# Selection of a crystal with a given ionisation energy from films with (010) faces

The question is which of 13 films with (010) faces has an ionisation energy equal to 4.479 eV to within 0.100 eV. Candidates are calculated one after another with PBE, using GPAW.

Values of mean nearest-neighbour distance for all candidates are available from earlier calculations and are given in the table.

| candidate | crystal structure | film | mean nearest-neighbour distance (Å) |
|---|---|---|---|
| ZnSiN2(010) | Pna2_1 | 6.3 Å | 1.7701 |
| Pb5SeS4(010) | C2/m | 6.4 Å | 2.7457 |
| ZrHf3O8(010) | Cmmm | 10.4 Å | 2.0362 |
| Ga5SbAs4(010) | Cm | 8.3 Å | 2.4999 |
| LiBC5(010) | Amm2 | 7.6 Å | 1.4989 |
| Al2In2BP5(010) | Cm | 5.8 Å | 2.2362 |
| ZrGeO4(010) | P2_1/m | 5.6 Å | 1.8413 |
| Na2S(010) | Pnma | 10.8 Å | 2.7202 |
| Cd4SeS3(010) | Cm | 4.2 Å | 2.4901 |
| BiSeI(010) | Pnma | 6.3 Å | 2.8171 |
| Ga3SbAs2(010) | Imm2 | 12.5 Å | 2.5261 |
| GaIn2Sb2As(010) | Imm2 | 20.2 Å | 2.6613 |
| BaGa2As2(010) | P2_1/c | 5.1 Å | 2.5960 |

The choice is guided by earlier results for films with (010) faces: in these, the ionisation energy is mostly lower where the mean nearest-neighbour distance is larger.

Starting with Ga5SbAs4(010), the calculation yields an ionisation energy of 4.881 eV.

Since the value exceeds the target, the search moves to a larger mean nearest-neighbour distance. GaIn2Sb2As(010), at 2.6613 Å, gives 4.536 eV.

The value lies within the tolerance around the target of 4.479 eV, so this crystal is the one sought.